Using VASP 6.6.1 with r2SCAN, we calculate the minimum direct gap of 11 crystals that contain arsenic one at a time, until one reaches 1.085 eV within 0.030 eV. The structures had been relaxed beforehand with PBE.

Below, every candidate appears with its known mean atomic mass.

```json
[
  {"candidate": "In2AsP", "structure": "P-4m2", "mean atomic mass (u)": 84},
  {"candidate": "ZnAs", "structure": "Pbca", "mean atomic mass (u)": 70},
  {"candidate": "Al2AsP", "structure": "P2_13", "mean atomic mass (u)": 40},
  {"candidate": "AlGa3Sb3As", "structure": "Amm2", "mean atomic mass (u)": 85},
  {"candidate": "RuAs2", "structure": "Pnnm", "mean atomic mass (u)": 84},
  {"candidate": "GaIn2As2P", "structure": "Imm2", "mean atomic mass (u)": 80},
  {"candidate": "Al2Ga3In3As8", "structure": "P3m1", "mean atomic mass (u)": 75},
  {"candidate": "Li2Pd4BiAsO8", "structure": "P4mm", "mean atomic mass (u)": 53},
  {"candidate": "AlGaInAs3", "structure": "Cm", "mean atomic mass (u)": 73},
  {"candidate": "Al2Ga2InAs5", "structure": "Cm", "mean atomic mass (u)": 68},
  {"candidate": "Al2In2SbAs2P", "structure": "Pm", "mean atomic mass (u)": 73}
]
```

Earlier results for crystals that contain arsenic show that those with a higher mean atomic mass mostly have a smaller minimum direct gap. This guides the choice of candidates.

We start with GaIn2As2P, which gives 0.247 eV.

Since the result falls short, the next pick has a lower mean atomic mass: Al2AsP at 40 u, yielding 1.087 eV.

The search is therefore over: this crystal meets 1.085 eV.